This search covers 10 point defects in crystals that contain selenium. The aim is a change in volume per atom of −1.542 %, within 0.100 %, calculated with rev-vdW-DF2 in Quantum ESPRESSO 7.5, one crystal after another. For each candidate, the distance to the site's neighbours is already known from earlier calculations. The table collects these values.

| candidate | crystal structure | defect | mean distance to neighbours (Å) |
|---|---|---|---|
| CdPbSeS | P3m1 | Tl-doped, cell of 36 atoms | 2.97 |
| PdSe2 | Pa-3 | 25% Co | 2.41 |
| Se5S | P1 | 6.67% Sb | 2.68 |
| Pb4Se3S | Pmm2 | 8.33% I | 3.32 |
| TaWTe2Se2 | P3m1 | 25% I | 2.85 |
| TiMoTe3Se | P3m1 | Br-doped, cell of 24 atoms | 2.66 |
| NbMoTeSe3 | P3m1 | Fe-doped, cell of 24 atoms | 2.56 |
| Mo4Te6SeS | Pm | In-doped, cell of 24 atoms | 2.98 |
| NbSe2 | P-6m2 | Bi-doped, cell of 36 atoms | 3.09 |
| W2Se3S | P3m1 | I-doped, cell of 24 atoms | 2.78 |

Within point defects in crystals that contain selenium, earlier results show that a larger distance to the site's neighbours mostly means a larger change in volume per atom. The search relies on this rule for these crystals only.

1. First candidate: Br-doped TiMoTe3Se. Its change in volume per atom comes out at 0.593 %.
2. We need a lower value and turn to PdSe2 with 25% Co, with a smaller distance to the site's neighbours of 2.41 Å. It returns −5.588 %.
3. Linear estimate: a distance to the site's neighbours of about 2.57 Å. Nearest remaining candidate: Fe-doped NbMoTeSe3 (2.56 Å). Result: −1.558 %.

This crystal fits −1.542 %, so the search closes after three runs.